Looking through crystals of space group C2/m for the required maximum zone-centre phonon frequency without LO shift

Among 11 crystals of space group C2/m, I am looking for one with a maximum zone-centre phonon frequency without LO shift of 198.4 cm⁻¹, within 20.0 cm⁻¹. I calculate the maximum zone-centre phonon frequency without LO shift one candidate at a time with MACE-MPA-0+D3(BJ) in MACE 0.3.16. Here is the mean atomic mass of every candidate, known in advance.

| candidate | mean atomic mass (u) |
|---|---|
| Sc2S3 | 37 |
| MgZn6O7 | 38 |
| LiBiBr4 | 89 |
| LaTaSn2O6 | 65 |
| InCuBr4 | 83 |
| ZrHf2TiS8 | 63 |
| ZnCdCl4 | 53 |
| AsS2 | 46 |
| ScCuBr4 | 71 |
| Sc4AlInN6 | 34 |
| HfSn4S10 | 65 |

To choose the next candidate, I relied on earlier results for crystals of space group C2/m: in these, a higher mean atomic mass mostly comes with a lower maximum zone-centre phonon frequency without LO shift.

1. First I calculated Sc4AlInN6, and the maximum zone-centre phonon frequency without LO shift is 639.4 cm⁻¹.
2. Since the result is too high, I moved to InCuBr4, whose mean atomic mass is higher at 83 u. The result is 197.4 cm⁻¹.

This is the crystal I was looking for, so the search ends after two runs.